Locating a chosen net spin moment per atom among crystals that contain arsenic

We ask which of 17 crystals that contain arsenic has a net spin moment per atom of 0.452 μB, within 0.060 μB. We compute the net spin moment per atom for one candidate at a time with PBE+U in VASP 6.6.1. Previous calculations provide the volume per atom for all candidates. The table below collects them.

| candidate | structure | volume per atom (Å³) |
|---|---|---|
| LiCrAs2O7 | C2 | 12.0 |
| GdNi4As12 | Im-3 | 18.1 |
| MnAg3As2O8 | C2/c | 13.6 |
| Mn2AsPO8 | Pc | 16.4 |
| Na3Gd3IrAs4 | P6_3mc | 24.0 |
| VNi3AsO8 | C2/m | 11.0 |
| NiPbAsO4 | P-1 | 17.6 |
| Gd3Pd20As6 | Fm-3m | 17.2 |
| BaCr2As2O8 | P1 | 16.6 |
| RbFeAsO4 | Pna2_1 | 18.2 |
| Na2Mn3AsO8 | R-3m | 11.9 |
| CoHgAs2O7 | C2/c | 15.7 |
| La3GdAsP7 | Cc | 22.8 |
| Eu4Ir7As6 | Im-3m | 18.6 |
| BaNi2As2O8 | R-3 | 13.4 |
| Ca2CrAs2O9 | P2_1/m | 13.3 |
| MnFeAs2O7 | C2 | 13.0 |

In earlier results for crystals that contain arsenic, a larger volume per atom usually accompanies a larger net spin moment per atom. Candidates are chosen with this in mind.

The search begins with CoHgAs2O7. Its net spin moment per atom is 0.000 μB. Since the value is below the target, we try RbFeAsO4, with a larger volume per atom of 18.2 Å³. This gives 0.571 μB. Fitting a straight line to the last two results gives a volume per atom of about 17.7 Å³. Of the candidates left, NiPbAsO4 lies closest with 17.6 Å³. The calculation returns 0.000 μB. The value lies below the target, so we move to a larger volume per atom. GdNi4As12 has 18.1 Å³ and gives 0.439 μB. The search is complete after four runs, as this crystal meets the target within the tolerance.